# Search over biaxial strain in the (001) plane for a target mean nearest-neighbour distance of Ta (bcc)

At which biaxial strain in the (001) plane does the mean nearest-neighbour distance of Ta (bcc) come to 2.8996 Å? The tolerance is 0.0010 Å. Runs are done with PBE in VASP. The available settings are 0, +1, +2 and +3 %. No others can be run.

The search starts at 0 %, which gives 2.8762 Å. Current value: too low. Since stretching a crystal usually moves its atoms apart, the search moves toward +1 %. The run at +1 % gives 2.8839 Å. Drawing a straight line through the two latest runs points to about +3.0 %. So the next run is at +3 %, which gives 2.8995 Å. The value is within the tolerance. The target was 2.8996 Å. Runs made: three runs.